Searching among crystals of space group P-43m for a given transverse speed of sound

Worked exercise: from a list of 12 crystals of space group P-43m, identify one with a transverse speed of sound of 2.46 km/s, give or take 0.10 km/s. The calculations use PET-OMat-S in UPET and are done one by one.

The following table lists the mean nearest-neighbour distance of the candidates, as found in earlier calculations.

| candidate | mean nearest-neighbour distance (Å) |
|---|---|
| Ti4NiPt3Si4 | 2.472 |
| Hg4TeSe3 | 2.746 |
| Zn4TeSe3 | 2.522 |
| Ga4Sb3P | 2.543 |
| Zn4SeS3 | 2.381 |
| Cd4Te3S | 2.713 |
| Mg3Ag2S4 | 2.544 |
| Cd4TeSe3 | 2.720 |
| Ge5C3 | 2.100 |
| Al4AsP3 | 2.401 |
| Si3Bi4 | 2.754 |
| Hg4SeS3 | 2.618 |

We are guided by earlier results for crystals of space group P-43m: within this group, a larger mean nearest-neighbour distance mostly goes with a lower transverse speed of sound.

The first candidate is Cd4Te3S, whose transverse speed of sound comes out at 1.57 km/s. Too low, so a smaller mean nearest-neighbour distance is wanted. We take Ga4Sb3P (2.543 Å), which yields 2.46 km/s. This crystal is therefore the one we wanted, found after two runs.